Which strain along [001] under uniaxial stress brings SiGe3O8 (C2/m) to the target band gap?

Using LAK in VASP 6.6.1, we look for the strain along [001] under uniaxial stress at which SiGe3O8 (C2/m) has a band gap of 3.351 eV, give or take 0.004 eV. We can only run the calculation at -1, 0, +1 and +2 %.

At 0 %, the first run gives 3.379 eV. The value is too high. With a single run we cannot yet tell the direction, so the next run is at +1 %, which gives 3.350 eV. This is close enough to the target of 3.351 eV, and the search ends after two runs. If we interpolate between the runs, the value of exactly 3.351 eV lies at about +0.97 %.